For Ag (fcc), which share of Ag replaced by Au brings the volume per atom to 17.517 Å³, give or take 0.010 Å³? We find out by running r2SCAN in the unnamed code. In this set of calculations, runs are possible at 0, 25, 50, 75 and 100 % and nowhere in between.

Our first calculation is at 25 %, and it gives 17.305 Å³. That is too low, and one run cannot tell us which way to go, so we try 50 % next. It gives 17.332 Å³. The direction was right, but we are not there yet. At 100 %, further on, we get 17.516 Å³. This lands close enough to 17.517 Å³, and we stop.